### Finding the right pressure for a chosen lattice parameter a in TiH2 (fluorite)

The goal is a lattice parameter a of 4.373 Å for TiH2 (fluorite), give or take 0.002 Å. The question is what pressure gets there. We use MACE-MPA-0 calculations in MACE to find out. Runs were possible at a fixed set of settings only. These were 0, 1.5, 3 and 4.5 GPa.

A first calculation at 4.5 GPa gives 4.361 Å. The search tries 1.5 GPa next and gets 4.385 Å. The reason for this choice is simple. The value was too low, and pressure usually shortens the lattice parameters. Fitting a straight line to the last two runs gives about 3.0 GPa. So the next run is at 3 GPa. It gives 4.373 Å. This is close enough to the target of 4.373 Å. The search stops after three runs.